## Finding a suitable density among crystals of space group R32 that contain oxygen

This page records a search among 11 crystals of space group R32 that contain oxygen for a density of 6.39 g/cm³ (tolerance 0.08 g/cm³). Each candidate was calculated individually with PBEsol as implemented in VASP. The known mean atomic masses of the candidates are as follows.

```
candidate   mean atomic mass (u)
MgSnO3                      38.2
ScIn3O6                     48.5
SrTiAl2O6                   28.5
SrSc2ZrO6                   36.5
AlGa3O6                     33.2
KBe2BBr2O3                  30.6
YScO3                       36.4
YAuO3                       66.8
CaSc2ZrO6                   31.7
InFeO3                      43.7
BaSc2ZrO6                   41.4
```

The selection is guided by earlier results for crystals of space group R32 that contain oxygen: in these, a higher mean atomic mass mostly goes with a higher density.

1. The value obtained for SrTiAl2O6, the starting candidate, is 4.72 g/cm³.
2. The value lies below the target. BaSc2ZrO6, whose mean atomic mass is higher at 41.4 u, is therefore calculated next and gives 5.26 g/cm³.
3. The next candidate is ScIn3O6, selected for its higher mean atomic mass of 48.5 u, since the previous value was too low. Its result is 6.45 g/cm³.

Since the value is within the tolerance, this crystal is identified as the one sought, and no further candidates need to be examined.